A search among crystals that contain zinc for a given elastic constant C13

The question is which of the 9 crystals that contain zinc reaches an elastic constant C13 of 56.4 GPa within 2.0 GPa. Each candidate gets its own calculation with SevenNet-l3i5 in SevenNet 0.13.0. The table below gives the mean nearest-neighbour distance of each candidate, taken from earlier calculations.

| candidate | structure | mean nearest-neighbour distance (Å) |
|---|---|---|
| ZnCuSn2O6 | R3 | 2.06 |
| CaZn3O4 | P3m1 | 2.04 |
| MgZn2CdTe4 | P3m1 | 2.73 |
| MgZnSiGeP4 | I-4 | 2.32 |
| Mg2ZnCdO4 | R3m | 2.17 |
| Zn4TeSeS2 | P-4m2 | 2.44 |
| Zn2CdHgS4 | P3m1 | 2.44 |
| MgHf2ZnO6 | R3 | 2.05 |
| CaZnO2 | R3m | 2.06 |

Earlier results on crystals that contain zinc give a trend. Where the mean nearest-neighbour distance is larger, the elastic constant C13 is mostly lower. The choice of candidate follows it.

First comes Mg2ZnCdO4, with an elastic constant C13 of 95.7 GPa. The value is too high. So the next pick is Zn4TeSeS2, whose mean nearest-neighbour distance is larger, at 2.44 Å. It gives 51.2 GPa. The result is below the target, so a crystal with a smaller mean nearest-neighbour distance comes next. This is MgZnSiGeP4, with 2.32 Å. Its result is 57.7 GPa. The target is met by MgZnSiGeP4, with 57.7 GPa, after three runs.